Screening crystals that contain iron for a given net spin moment per atom

The task is to find a net spin moment per atom of 0.614 μB, within 0.030 μB, among 13 crystals that contain iron. Candidates are calculated one at a time using LAK in VASP. The crystal structures had been relaxed with r2SCAN before these calculations. Earlier calculations give the density of states near the Fermi level of each candidate:

```
candidate,structure,DOS within 0.2 eV of the Fermi level (states/eV per atom)
Ba2FePbO6,Fm-3m,0.12
MnFeBi2O6,R-3,0.30
La2TiFeO6,Fm-3m,0.25
AlInFe4B4,Cmmm,0.24
SrYFe2O5,P4/mmm,0.15
Fe4AsC2Cl,P-6m2,0.51
Sr2NbFeO6,P4/mmm,0.10
Fe9Ni,P-6m2,1.01
BaZrFe2O6,P4/mmm,0.32
Sr2FeBiO6,P4/mmm,0.08
FeRuSb2O6,Cm,0.19
Mg2Fe3Co3C2,P-4m2,0.63
Ba2NbFeO6,P4/mmm,0.11
```

For crystals that contain iron, earlier results link a higher density of states near the Fermi level to a larger net spin moment per atom in most cases. Candidates are picked with this in mind.

We begin with MnFeBi2O6, which gives 0.733 μB. Too high. The next choice is AlInFe4B4, whose density of states near the Fermi level of 0.24 states/eV per atom is lower, and its result is 0.616 μB. That meets the target of 0.614 μB within the tolerance. The search ends here, after two runs.